The goal is a crystal with a shear modulus of 92 GPa, within 3 GPa, from a pool of 11 crystals of three elements. Calculations with SevenNet-0, run in SevenNet 0.13.0, check the candidates one by one.

Each candidate's mean nearest-neighbour distance has been calculated before. The values are as follows.

| candidate | structure | mean nearest-neighbour distance (Å) |
|---|---|---|
| Si2Sn2Pb | R3m | 2.6435 |
| Si3SnO8 | Imm2 | 1.8023 |
| TiAl2Ir | I-4m2 | 2.7567 |
| Cd3PbSe4 | R3m | 2.7184 |
| Al5Co3Ru2 | P-6m2 | 2.5917 |
| Mg5Se2S3 | Cm | 2.4945 |
| ScGaN2 | R-3m | 2.1845 |
| ZrHf5N6 | C2/m | 2.2542 |
| AlGaTe3 | C2/m | 2.7081 |
| AlInTe3 | P6_3/mmc | 2.8140 |
| NiPdGe2 | P2_1/c | 2.4337 |

Earlier results for crystals of three elements show that those with a larger mean nearest-neighbour distance mostly have a lower shear modulus. This guides the choice of the next candidate.

The search starts with NiPdGe2, whose shear modulus turns out to be 20 GPa.

Since the result is too low, the search turns to Si3SnO8, whose mean nearest-neighbour distance is smaller at 1.8023 Å. Its result is 130 GPa.

The result lies above the target. We move to a crystal with a larger mean nearest-neighbour distance, ScGaN2 (2.1845 Å), and get 89 GPa.

That is close enough to the target to end the search, after three runs, with this crystal.